r2SCAN calculations in GPAW are used to find the pressure at which the lattice parameter c of ZrHf5N6 (P-6m2) equals 16.047 Å to within 0.010 Å. Runs are available at 0, 4, 8 and 16 GPa and at no other settings.

We begin at 0 GPa and obtain 16.332 Å.

The value obtained so far is too high. Since pressure usually shortens the lattice parameters, the next run uses 8 GPa, which gives 16.185 Å.

From the last two results, a linear estimate places the target at roughly 15.5 GPa. The run at 16 GPa, the nearest available setting, yields 16.054 Å.

With this result inside the tolerance, we stop after three runs.